# A search over the share of Cl replaced by F for a target mean nearest-neighbour distance of V2Br3Cl3 (single layer)

We seek the share of Cl replaced by F at which V2Br3Cl3 (single layer) has a mean nearest-neighbour distance of 2.1986 Å. A deviation of 0.0100 Å is accepted. The mean nearest-neighbour distance is calculated with r2SCAN, using VASP 6.6.1. Only the settings 0, 33.3, 66.7 and 100 % can be computed. Values between them are not available.

We begin at 0 %. The result is 2.4372 Å. The value from the first run is too high. That run used the outermost setting, so nothing lies further in that direction. We therefore turn to 66.7 %, and obtain 2.2313 Å. The value approached the target without reaching it. We therefore go on to 100 %, which yields 2.1926 Å. That value falls within the tolerance, and the search stops here. By interpolation, the setting for exactly 2.1986 Å is about 94.8 %.